**Selecting a crystal by mean nearest-neighbour distance from crystals of three elements**

Among 13 crystals of three elements, we look for one whose mean nearest-neighbour distance equals 2.4620 Å, within 0.0200 Å, calculating one candidate after another with PBE in VASP.

We already know the mean atomic mass of each candidate. The values follow.

| candidate | structure | mean atomic mass (u) |
|---|---|---|
| LaAl3Pt | I4mm | 83.0 |
| Zn4SeS3 | Cm | 54.6 |
| NaAgS | Pnma | 54.3 |
| Al13Co2Ge | Amm2 | 33.8 |
| Co2NiIr | Pmmm | 92.2 |
| ZnSiCl6 | R-3 | 38.3 |
| MgSiN2 | I-42d | 20.1 |
| Co4RuSi10 | C2/m | 41.2 |
| La3AlC | Pm-3m | 91.1 |
| Ni3Cu2Sn2 | C2/m | 77.2 |
| Hf4Pt7Ge6 | Im-3m | 148.0 |
| LiGaTe2 | I-42d | 83.0 |
| Hf3TiN4 | R-3m | 79.9 |

Earlier results for crystals of three elements show that those with a higher mean atomic mass mostly have a larger mean nearest-neighbour distance. This guides the choice of the next candidate.

1. A calculation on Co2NiIr opens the search and returns 2.5016 Å.
2. To bring the result down toward the target, we choose a lower mean atomic mass: LaAl3Pt with 83.0 u, giving 2.6413 Å.
3. With LaAl3Pt, the result moves the wrong way despite the rule of thumb. Other factors besides the mean atomic mass matter, and the search goes on. Since the value is too high, the next choice is Zn4SeS3, with a lower mean atomic mass of 54.6 u. The calculation returns 2.3685 Å.
4. Too low, so we turn to Ni3Cu2Sn2, whose mean atomic mass of 77.2 u is higher. It gives 2.4751 Å.

This crystal is the one the search looks for, so the search ends here.